### Crystals of space group P-6m2: locating a crystal with a chosen Fermi velocity

The goal is a Fermi velocity of 6.48 ×10⁵ m/s, within 0.10 ×10⁵ m/s. We test 8 crystals of space group P-6m2 one by one, using PBE in SIESTA 5.4.2.

Known values of volume per atom from earlier calculations:

```
candidate,volume per atom (Å³)
TiTaN2,10.28
HfTaN2,11.25
ZrTaN2,11.44
CuPd2Sn,18.69
TiMoSi2,15.05
Ru3Mo,14.32
AlIn3,25.60
TiAlW,16.02
```

In earlier results for crystals of space group P-6m2, a higher Fermi velocity mostly comes with a larger volume per atom. Candidates are chosen with this in mind.

The search begins with TiAlW, which gives 4.91 ×10⁵ m/s.

Since the value is too low, we try CuPd2Sn. Its volume per atom of 18.69 Å³ is larger. The result is 6.47 ×10⁵ m/s.

The tolerance is met. The search is complete after two runs.